## Setting the volume per atom of Mo2TeSe2S (P3m1) by biaxial strain in the (0001) plane

The volume per atom of Mo2TeSe2S (P3m1) depends on the biaxial strain in the (0001) plane. Target: 20.109 Å³, tolerance 0.050 Å³. Each run is a MACE-MPA-0+D3(BJ) calculation in MACE 0.3.16. We can run at -1.6, -0.8, 0, +0.8 and +1.6 % and at no other setting.

We begin at +1.6 % and get 21.016 Å³.

It is known that stretching a crystal usually gives it more volume. The value is too high, so 0 % is the next setting. It gives 20.542 Å³.

The last two points, joined by a straight line, hit the target near −1.46 %. Next run: −1.6 %. Result: 20.082 Å³.

This falls within the tolerance, and the search is done.